We ask at which strain along [001] under uniaxial stress the mean nearest-neighbour distance of SnSiO4 (I4_1md) reaches 1.845 Å, within 0.001 Å, and answer this with rigid-ion Morse calculations in LAMMPS. Runs are available at -0.5, 0, +0.5 and +1 % and at no other settings.

Beginning at 0 %, we find 1.842 Å. The value so far is too low. Since stretching a crystal usually moves its atoms apart, the next run moved to +1 %, which gave 1.850 Å. Following a straight line through the two most recent runs, we expect the target around +0.37 %. At +0.5 %, the nearest available setting, we obtain 1.846 Å. This meets the target of 1.845 Å within the tolerance, which concludes the search.